The target was a mean nearest-neighbour distance of 2.037 Å, within 0.001 Å, for PbSb2O6 (P-31m), to be reached by choosing the pressure. The calculations were done with r2SCAN in VASP. Only 0, 2.5, 5 and 7.5 GPa were available as settings for the runs.

At 5 GPa, the first result was 2.045 Å. At this point the result was too high. It is known that pressure usually brings the atoms closer together, so the search moved to 7.5 GPa. This gave 2.037 Å. The result matched the target of 2.037 Å within the tolerance, and no further runs were made.